## Looking through crystals that contain indium for a suitable formation energy

This part looks for a crystal among 13 crystals that contain indium whose formation energy is -1.15 eV/atom, with a tolerance of 0.05 eV/atom. Candidates are calculated one after the other with LDA, using VASP. The mean atomic mass of each candidate is already known and is listed in the table below.

| candidate | mean atomic mass (u) |
|---|---|
| In2SbP (P-4m2) | 96 |
| ScAl2InN4 (Pmmm) | 34 |
| In2Ni3Au (P6/mmm) | 100 |
| Y2ScAlGaIn3N8 (Cm) | 48 |
| InCdAg (Fmmm) | 112 |
| InSb3Te5Se (Pm) | 120 |
| GaIn2As3 (P3m1) | 87 |
| ZnIn2Se2S2 (Cmm2) | 74 |
| InCoTeSe (P3m1) | 95 |
| In4AsP3 (Pmm2) | 78 |
| ScAlInN3 (C2/m) | 38 |
| In2Sn (antifluorite) | 116 |
| MgInGe (half-Heusler) | 71 |

Earlier results for crystals that contain indium show that those with a higher mean atomic mass mostly also have a higher formation energy. This was used to guide the choice of candidates.

ZnIn2Se2S2 is calculated first, with a result of -0.63 eV/atom. The result lies above the target, so ScAl2InN4 is tried next, as its mean atomic mass is lower (34 u). It gives -1.16 eV/atom. This result is close enough to the target of -1.15 eV/atom, so the search ends with this crystal after two runs.